Control of strain normal to the plane in CaPbF4 (R-3m) by biaxial strain in the (0001) plane

The task is to find the biaxial strain in the (0001) plane at which CaPbF4 (R-3m) has a strain normal to the plane of 1.671 %, to within 0.200 %. Calculations with WC, run in SIESTA 5.4.2, are used for this. Calculations are available only at the following settings: -2, -1, +1 and +2 %.

The search starts at +1 %. The result there is -1.044 %. The current value is too low, and a crystal that is stretched in a plane usually gets thinner across it. Accordingly, -2 % is chosen next. It gives 2.182 %. Between -2 % and +1 % the value passes the target. The next run, at -1 %, yields 1.083 %. Neither -2 % nor -1 % gives a result within the tolerance, although these neighbouring settings bracket the target of 1.671 %. Of the two, -2 % is closer, with 2.182 %. Interpolating linearly between them gives about -1.5 % for the target.